We look for a crystal among 8 crystals that contain sulfur whose Debye temperature is 359.0 K, to within 8.0 K. Candidates are calculated one by one with PBEsol in VASP.

The volume per atom of each candidate is known from earlier calculations and is listed below.

\begin{tabular}{lr}
\hline
candidate & volume per atom (Å³) \\
\hline
MgZnAl4S8 (F-43m) & 18.215 \\
SnS2 (I-42d) & 27.504 \\
La4TeS3 (Pm-3m) & 26.743 \\
PtTeS (F-43m) & 24.640 \\
Mg4TeS3 (Cm) & 24.892 \\
Hg5Se2S3 (I-4m2) & 26.881 \\
Ca6Si2SO (C2/m) & 23.669 \\
Pb3Te2S (P-3m1) & 30.630 \\
\hline
\end{tabular}

Among crystals that contain sulfur, a larger volume per atom has mostly gone with a lower Debye temperature in earlier results. We use this to pick the next candidate.

The search begins with Hg5Se2S3, and the result is 154.6 K.

The value lies below the target. The next candidate, MgZnAl4S8, has a smaller volume per atom of 18.215 Å³ and yields 465.4 K.

The value is too high, which points to a larger volume per atom. The next choice, PtTeS at 24.640 Å³, yields 190.7 K.

Since the value falls short of the target, Ca6Si2SO was taken next because of its smaller volume per atom of 23.669 Å³. The result is 358.2 K.

This crystal is the one the search was for. It took four runs to find it.